This section determines the share of Si replaced by In at which SiGe (zinc blende) attains a lattice parameter a of 5.6783 Å, within 0.0040 Å, using PET-OMat-S calculations carried out in UPET 0.3.1. Calculations are available at 0, 3.7, 6.25 and 12.5 % and at no other settings.

The search opens with a run at 3.7 %, which gives 5.6218 Å.

The value falls short of the target, but one run alone does not reveal which way the setting should change. A second run at 12.5 % gives 5.6755 Å. With 5.6755 Å at 12.5 %, the target of 5.6783 Å is reached within the tolerance. The search took two runs.